This memo records a search for the share of Ge replaced by C at which Si3Ge3N8 (Pm) has a lattice parameter c of 7.8272 Å, within 0.0400 Å, using r2SCAN in VASP. Runs are available only at the following settings: 0, 33.3, 66.7 and 100 %.

Run 1 at 33.3 %: 7.5887 Å. Since the result falls short of the target and a single point gives no direction, a probe at 100 % follows. It returns 7.0497 Å.

The last two runs, joined by a straight line, give an estimate of about 4 %. The next run is at 0 %, the nearest setting available, and gives 7.8392 Å. This satisfies the tolerance, so no further runs are needed. Total: three runs.

All runs described above are listed below in the order in which they were made.

| share replaced (%) | c (Å) |
|---|---|
| 33.3 | 7.5887 |
| 100 | 7.0497 |
| 0 | 7.8392 |